Finding the pressure at which Li2CN2 (I4/mmm) reaches a target minimum direct gap

For Li2CN2 (I4/mmm), the aim is to find the pressure at which the minimum direct gap comes to 3.815 eV, within 0.008 eV, using PBEsol calculations in Quantum ESPRESSO. Within this work, runs are possible at 0, 3, 6 and 9 GPa and at no other settings.

A first run is made at 0 GPa and gives 3.646 eV.

Because the opening run already used the outermost setting and came out too low, the search could move in one direction only. The next run used 6 GPa, with the result 3.757 eV.

According to a linear estimate from the last two runs, the target lies near 9.1 GPa. The closest available setting, 9 GPa, gives 3.811 eV.

Since this result is close enough to the target of 3.815 eV, the search ends.

All of the runs described so far are summarised below, in the sequence in which they were performed.

```json
[
  {"pressure (GPa)": 0, "minimum direct gap (eV)": 3.646},
  {"pressure (GPa)": 6, "minimum direct gap (eV)": 3.757},
  {"pressure (GPa)": 9, "minimum direct gap (eV)": 3.811}
]
```